At which pressure does the band gap of LiF (rock salt) come to 9.57 eV, within 0.09 eV? Calculations with PBEsol in the unnamed code answer this. Calculations can be carried out for -2, -1, 0, 0.3, 0.7, 1.5, 3, 7.5 and 10 GPa only, and at no other setting.

The first run, at 0 GPa, gives 9.05 eV. With the value too low and no direction yet known, the next setting is 0.3 GPa. Result: 9.09 eV. A straight line through the last two runs reaches the target at about 3.90 GPa. The nearest available setting is 3 GPa, which gives 9.40 eV. Continuing in the same direction, the run at 10 GPa gives 10.11 eV. With the target between the results at 3 GPa and 10 GPa, the intermediate setting 7.5 GPa is run next and gives 9.87 eV. The results for the adjacent settings 3 GPa and 7.5 GPa enclose 9.57 eV, yet each lies outside the tolerance. The closest result belongs to 3 GPa and amounts to 9.40 eV. Joining the two results by a straight line gives an estimate of about 4.63 GPa for the target.